### Target band gap across crystals that contain aluminium

Which of 12 crystals that contain aluminium has a band gap of 3.5 eV, within 0.1 eV? The band gap is calculated with r2SCAN in VASP, one candidate at a time. Earlier calculations give the formation energy of each candidate:

```
candidate     structure  formation energy (eV/atom)
AlIn5SbAs3PN         P1                     -0.2841
YSc2AlN4          I-4m2                     -1.7555
AlGaIn3AsP4          Cm                     -0.4514
Sc2Al3InN6        P-3m1                     -1.3694
Ti2AlCu          I4/mmm                     -0.2558
LaYAl2O6             R3                     -3.4006
NbAlO4           Cmc2_1                     -2.9193
Al2In2SbAs2P       Cmmm                     -0.0745
Al3Cu2Ag           Fmm2                     -0.0682
AlGa3SbP3          Pmm2                     -0.4467
AlGaIn2As3P          Cm                     -0.4518
Al2In2As3P           P1                     -0.5065
```

Among crystals that contain aluminium, earlier results link a higher formation energy to a smaller band gap in most cases. The search uses this. The first run, on YSc2AlN4, yields 0.8 eV. This is too low, so the next candidate has a lower formation energy: LaYAl2O6, at -3.4006 eV/atom. It gives 4.6 eV. Drawing a straight line through the two latest points gives a formation energy near -2.9244 eV/atom, so NbAlO4 (-2.9193 eV/atom) is next. It gives 3.5 eV. This is the crystal the search was looking for.